Using PBE+D3(BJ) in GPAW, we search for the biaxial strain in the (0001) plane that gives HfS2 (CdI2 type) a density of 6.336 g/cm³, within a tolerance of 0.008 g/cm³. In this set of calculations, runs are possible at -1.5, -1, -0.5 and 0 % and nowhere in between.

The first run, at 0 %, gives 6.229 g/cm³. The current value is too low. From physics, stretching a crystal usually lowers its density, so the search moves on to -1 %. The result is 6.331 g/cm³. This is within the tolerance, and no further runs are needed.